The aim is to find the pressure at which the volume per atom of HfTa2SiC2 (P-3m1) reaches 13.124 Å³, within 0.030 Å³. This is determined by calculations with PBEsol in Quantum ESPRESSO 7.5. The setting can take only the values 0, 2.5, 5 and 10 GPa, and no others are available for calculation.

Starting at 0 GPa, the calculation gives 13.259 Å³. At this stage the result was too high. It is known that pressure lowers the volume per atom. Accordingly, the search moved to 5 GPa, where the calculated value was 12.977 Å³. Drawing a straight line through the two latest results gives about 2.4 GPa for the target. The run is made at 2.5 GPa, the nearest available setting, and yields 13.114 Å³. This result lies within the tolerance, and the search ended.

The following table gives all runs in order of execution.

| pressure (GPa) | volume per atom (Å³) |
|---|---|
| 0 | 13.259 |
| 5 | 12.977 |
| 2.5 | 13.114 |